Among 9 crystals that contain gallium, a crystal with an effective electron mass of 0.69 mₑ ± 0.01 mₑ is sought. Candidates are calculated one by one with PW91 in FLEUR. All structures had been relaxed with PBE before these calculations. Table: minimum direct gap of the candidates, from earlier calculations.

```
candidate  structure  minimum direct gap (eV)
GaN         wurtzite                      1.7
BaLaGaO4        I4mm                      3.2
GaBP2            R3m                      0.8
YScGaN3         P3m1                      1.8
GaInCu2O4      P-3m1                      0.8
ScGaCu2O4      P-3m1                      1.4
Y2GaInN4       P-42m                      0.5
AlGa2As2P       P3m1                      0.7
GaBP2          P-4m2                      0.8
```

In earlier results for crystals that contain gallium, minimum direct gap and effective electron mass mostly rise together, with a larger minimum direct gap corresponding to a larger effective electron mass. Candidates are chosen accordingly. First, AlGa2As2P is calculated, giving 0.07 mₑ. The result is too low. BaLaGaO4, with a larger minimum direct gap of 3.2 eV, follows and gives 0.69 mₑ. With a deviation from 0.69 mₑ inside the tolerance, this crystal is the one sought.